I searched for the pressure that gives Cs2AuPtO6 (Fm-3m) a lattice parameter a of 8.1494 Å, accepting a deviation of 0.0300 Å. All runs used PET-OMat-S with UPET. Calculations can only be run at the following settings: 0, 5, 10, 15 and 20 GPa.

At 5 GPa, the calculation gives 8.3882 Å. At this point the result is too high. It is known that pressure usually shortens the lattice parameters, so the search moves to 15 GPa. This gives 8.1511 Å. This agrees with 8.1494 Å within the tolerance, so no further runs are needed.